**Exercise: the biaxial strain in the (0001) plane that gives Li2PtOsO6 (R-3) a chosen density**

Problem: for Li2PtOsO6 (R-3), which biaxial strain in the (0001) plane brings the density to 8.150 g/cm³ within 0.010 g/cm³? Each trial is a MACE-MPA-0 calculation in MACE 0.3.16. The available settings are limited to -3, -2, -1 and 0 %.

We begin at 0 % and obtain 7.999 g/cm³.

So far the result is too low, and stretching a crystal usually lowers its density. This points to -2 %, which gives 8.149 g/cm³. This lies within the tolerance, so the search ends after two runs.